**Searching point defects in crystals that contain lithium for a target defect formation energy**

Which of 11 point defects in crystals that contain lithium had a defect formation energy of 6.60 eV, within 0.20 eV? To find out, we calculated the defect formation energy of one candidate at a time, using PBEsol in Quantum ESPRESSO.

The following table shows the maximum shift of a host atom for each candidate, taken from earlier calculations.

| candidate | crystal structure | defect | max. shift of a host atom (Å) |
|---|---|---|---|
| LiAlO2 | R-3m | O vacancy, cell of 27 atoms | 0.06 |
| Li2Cu2TeSe | P4mm | Te vacancy, cell of 23 atoms | 0.25 |
| LiF | I4/mmm | Li vacancy, −1.6% biaxial strain in the (001) plane, cell of 31 atoms | 0.11 |
| LiAl | R-3m | Al vacancy, +2% biaxial strain in the (111) plane, cell of 31 atoms | 0.53 |
| Li3ClO | Pm-3m | O vacancy, cell of 39 atoms | 0.07 |
| Na4LiF5 | R-3m | Na vacancy (site 1 of 2), cell of 29 atoms | 0.14 |
| Li3N | P6/mmm | N vacancy, cell of 31 atoms | 1.05 |
| LiAl2Rh | I4/mmm | Al-on-Li antisite, +2% biaxial strain in the (001) plane, cell of 32 atoms | 0.11 |
| LiTaO3 | R3c | O vacancy, cell of 39 atoms | 0.11 |
| LiSbSe2 | R-3m | Se vacancy, cell of 27 atoms | 0.23 |
| NaLiNb2O6 | R3 | Li interstitial, cell of 41 atoms | 0.42 |

We used a trend seen in earlier results for point defects in crystals that contain lithium: those with a larger maximum shift of a host atom mostly had a lower defect formation energy. This guided which candidate we picked.

As the first candidate we took the Na vacancy in Na4LiF5. The result was 6.16 eV. The last value was too low, so we looked for a smaller maximum shift of a host atom. With 0.11 Å, the Li vacancy in LiF fit, and it gave 0.87 eV. Here the rule of thumb failed: the result for the Li vacancy in LiF was further from the target than before. Other things besides the maximum shift of a host atom played a part, so we went on. We were below the target. Following the rule of thumb, we tried the O vacancy in LiAlO2, whose maximum shift of a host atom of 0.06 Å is smaller. The result was 6.87 eV. The last value was too high, so we looked for a larger maximum shift of a host atom. With 0.07 Å, the O vacancy in Li3ClO fit, and it gave 6.78 eV. This was the crystal we had been looking for, so the search stopped here.